### Selecting among point defects in crystals that contain tin by maximum gap near the Fermi level

Among 9 point defects in crystals that contain tin, we seek one with a maximum gap near the Fermi level of 1.960 eV, allowing a deviation of 0.050 eV. Each candidate is calculated separately with LAK, using VASP. Earlier calculations supply the distance to the site's neighbours of the candidates, and the table below gathers these values.

| candidate | crystal structure | defect | mean distance to neighbours (Å) |
|---|---|---|---|
| SiSn6O8 | F-43m | 16.7% Ge | 1.89 |
| SnO2 | P4_2/mnm | Si-doped, cell of 24 atoms | 2.23 |
| Si6Ge5Sn | P3m1 | 5.56% Ga | 2.48 |
| SnS2 | Fd-3m | 25% Mg | 2.60 |
| GeSn3O8 | P2 | Sb-doped, cell of 24 atoms | 2.03 |
| SiSn3O8 | R-3 | Bi-doped, cell of 24 atoms | 2.26 |
| Si2GeSn | R3m | As-doped, cell of 28 atoms | 2.47 |
| SiGeSnN4 | Pm | Ga-doped, cell of 28 atoms | 1.91 |
| Si3Ge4Sn3 | Cm | P-doped, cell of 30 atoms | 2.60 |

Since earlier results for point defects in crystals that contain tin show that those with a larger distance to the site's neighbours mostly have a smaller maximum gap near the Fermi level, the distance to the site's neighbours served as a guide in choosing the next candidate.

A first calculation, for SnS2 with 25% Mg, returns 1.746 eV. The value falls short, so Si6Ge5Sn with 5.56% Ga is calculated next, as its distance to the site's neighbours of 2.48 Å is smaller. This gives 0.492 eV. With Si6Ge5Sn with 5.56% Ga, the result moved the wrong way despite the rule of thumb, so other factors besides the distance to the site's neighbours play a part. The search is continued. To bring the value up, the search turns to SiSn6O8 with 16.7% Ge, which has a smaller distance to the site's neighbours of 1.89 Å. Its result is 1.984 eV. That result matches the target of 1.960 eV, so this crystal is the one that was sought.